**Locating a wanted minimum direct gap among crystals of two elements**

One candidate at a time, calculations with HSE06@PBE in GPAW 26.7.0 determine the minimum direct gap until one of 9 crystals of two elements gives 1.144 eV within 0.200 eV. Before these calculations, a relaxation with PBE+D3(BJ) fixed the crystal structures. Below, the table shows the mean atomic mass of each candidate, available beforehand.

| candidate | mean atomic mass (u) |
|---|---|
| Bi2Se3 (C2/c) | 131 |
| BiCl3 (P-31m) | 79 |
| SnS2 (P6_3mc) | 61 |
| BiBr3 (P-3) | 112 |
| SiO2 (I4/mcm) | 20 |
| ZnS (P6_3/mmc) | 49 |
| ZrS2 (P6_3mc) | 52 |
| AlCl3 (C2/m) | 33 |
| MgBr2 (CdI2 type) | 61 |

Among crystals of two elements, a higher mean atomic mass mostly goes with a smaller minimum direct gap, according to earlier results. The search uses this to choose candidates.

The first candidate is SnS2. Its minimum direct gap is 2.193 eV. Too high. A candidate with a higher mean atomic mass follows, namely BiCl3 at 79 u, and yields 3.900 eV. With BiCl3, the result drifts away from the target, so the rule based on the mean atomic mass does not hold here. Since the value lies above the target, the search picks Bi2Se3, whose mean atomic mass of 131 u is higher. It gives 1.230 eV. The crystal therefore fits the target, which ends the search.